**A target band gap among crystals that contain oxygen**

The target is a band gap of 5.58 eV, with a tolerance of 0.30 eV. We compute candidates from 15 crystals that contain oxygen one after the other, using HSE06 in the unnamed plane-wave code. Before these calculations, we relax the crystal structures with r2SCAN. For each candidate we already know the mean atomic mass, given below:

```
candidate  structure  mean atomic mass (u)
LiTaO3           R3c                 47.18
Al2O3           C2/m                 20.39
CdSO4           Cmcm                 34.74
SiO2           I-42d                 20.03
LiGaO2           R3m                 27.17
Sr3InO         Pm-3m                 78.74
YScNb2O8         I-4                 37.31
Ba2ZrTiO6      Fm-3m                 50.97
CaSO4           Cmcm                 22.69
Ba2ScZrO6      Fm-3m                 50.68
RuO2          rutile                 44.36
Al2O3         Cmc2_1                 20.39
Ba2ZrHfO6     P4/mmm                 64.04
Y3O           P6_322                 70.68
NaIO3           P6_3                 39.58
```

Among crystals that contain oxygen, a higher mean atomic mass has mostly gone together with a smaller band gap in earlier results, and the search makes use of this. We begin with RuO2 and find 0.00 eV. This is too low, so we take a crystal with a lower mean atomic mass next: Al2O3 (C2/m), whose mean atomic mass is 20.39 u. It gives 6.57 eV. A straight line through the two latest results points to a mean atomic mass near 24.00 u. Of the candidates left, CaSO4 (22.69 u) fits best. It gives 8.09 eV. The rule of thumb fails for CaSO4, so more than the mean atomic mass matters here. We go on with the search. To lower the result, we pick NaIO3, whose mean atomic mass is higher at 39.58 u. The calculation gives 5.46 eV. This crystal is the one the search looks for, and the search ends after four runs.